The mean nearest-neighbour distance of SeS2 (C2) should reach 2.1410 Å, within 0.0006 Å. The biaxial strain in the (010) plane needed for this is found by PBE+D3(BJ) calculations in the unnamed plane-wave code. Results can be obtained for -2, -1, 0, +1 and +2 %, but not for intermediate or other settings.

A first run at -2 % gives 2.1386 Å. Because stretching a crystal usually moves its atoms apart, a value that is too low points to the next setting, 0 %. It gives 2.1443 Å. Fitting a straight line to the last two runs puts the target near -1.2 %. At -1 %, the nearest available setting, the result is 2.1414 Å. The result meets the target of 2.1410 Å within tolerance, so the search stops here, after three runs.

The runs, listed in the order in which they were made:

```
strain (%),mean nearest-neighbour distance (Å)
-2,2.1386
0,2.1443
-1,2.1414
```